We searched 11 crystals that contain oxygen for a longitudinal speed of sound of 6.28 km/s within 0.10 km/s, running r2SCAN in the unnamed code on one candidate at a time. Each candidate's volume per atom, taken from earlier calculations, is given in the table.

```
candidate           structure  volume per atom (Å³)
Sn2CO6                     C2                  12.0
Ca2Ti2O5               P4/mmm                  12.1
BaCaHf2O6              P4/mmm                  14.1
VAgO3                   Fd-3m                  12.0
SiGeO4                    I-4                  15.3
TiSnO4                  I-4m2                  12.6
HfSiN2O                  P2_1                  15.5
NbO2                   rutile                  11.8
YCd4SbO4               P4/mmm                  17.9
LaAlO3       cubic perovskite                  10.9
La4Zr3HfO14              R-3m                  14.3
```

Earlier results for crystals that contain oxygen showed that those with a larger volume per atom mostly had a lower longitudinal speed of sound, and this guided the choice.

1. First, TiSnO4 was calculated and gave 7.10 km/s.
2. The result was above the target, so BaCaHf2O6 came next, at a larger volume per atom of 14.1 Å³. It gave 6.37 km/s.

With this result the crystal was identified, and the search was complete.